Finding the biaxial strain in the (0001) plane that gives CuRhO2 (R-3m) a chosen density

Question: at which biaxial strain in the (0001) plane does the density of CuRhO2 (R-3m) reach 6.575 g/cm³, within 0.020 g/cm³? Calculations with PBE in VASP 6.6.1 answer it. The accessible settings are limited to 0, +1.2, +2.4 and +3.6 %.

At 0 % the first run gives 6.826 g/cm³. +1.2 % is chosen next, because the value is too high and stretching a crystal usually lowers its density. It gives 6.726 g/cm³. Since the last step fell short, the search goes on to +2.4 %, which gives 6.628 g/cm³. By a straight line through the last two points, the target lies at about +3.0 %. +3.6 % is nearest and gives 6.532 g/cm³. No setting meets the target. +2.4 % and +3.6 % are neighbours whose results bracket 6.575 g/cm³, but neither lies within the tolerance. The closer is +3.6 %, with 6.532 g/cm³. A straight line between the two reaches 6.575 g/cm³ at about +3.1 %.

The runs above, listed in the order in which they were carried out:

```json
[
  {"strain (%)": 0, "density (g/cm³)": 6.826},
  {"strain (%)": 1.2, "density (g/cm³)": 6.726},
  {"strain (%)": 2.4, "density (g/cm³)": 6.628},
  {"strain (%)": 3.6, "density (g/cm³)": 6.532}
]
```